At what biaxial strain in the (100) plane does Mg2GeSnO6 (Cm) have a density of 4.695 g/cm³, within 0.007 g/cm³? PBEsol runs in VASP 6.6.1 are used to find out. At -1.6, -0.8, 0, +0.8 and +1.6 % a run is possible, and at no other setting.

Starting at +1.6 % yields 4.644 g/cm³.

So far the result is too low, and stretching a crystal usually lowers its density. That points to +0.8 %, which gives 4.681 g/cm³.

Right direction, too short a step. Moving on to 0 % gives 4.718 g/cm³.

With 0 % and +0.8 % adjacent and the target of 4.695 g/cm³ between their results, the search can go no further. Each misses the tolerance. The closer one is +0.8 %, giving 4.681 g/cm³. A line through both results meets the target at about +0.50 %.

The table gives every run, in order of execution.

```json
[
  {"strain (%)": 1.6, "density (g/cm³)": 4.644},
  {"strain (%)": 0.8, "density (g/cm³)": 4.681},
  {"strain (%)": 0, "density (g/cm³)": 4.718}
]
```